**Search among crystals of space group P-43m for a crystal with a set bulk modulus**

Among 10 crystals of space group P-43m, a crystal with a bulk modulus of 238.7 GPa, within 6.0 GPa, is sought. Candidates are calculated one after the other with LDA in the unnamed code.

For each candidate, the mean nearest-neighbour distance has been determined in earlier calculations. These values are collected in the table below.

| candidate | mean nearest-neighbour distance (Å) |
|---|---|
| SiSn3C4 | 2.003 |
| In4PN3 | 2.211 |
| Si3SnC4 | 1.925 |
| Ge3Sn4C | 2.392 |
| Al3BN4 | 1.722 |
| Zn3CdTe4 | 2.626 |
| In4SbAs3 | 2.643 |
| Si4Ge3C | 2.127 |
| Al3BAs4 | 2.240 |
| Al3BP4 | 2.147 |

For crystals of space group P-43m, it is known from earlier results that a larger mean nearest-neighbour distance mostly goes with a lower bulk modulus. Candidates are chosen with this in mind.

A first calculation was made for SiSn3C4, giving 162.8 GPa. The value is too low. The search moves to a smaller mean nearest-neighbour distance. For Al3BN4, with 1.722 Å, the result is 241.7 GPa. The result matches the target, 238.7 GPa, and this crystal is accepted. The search is completed after two runs.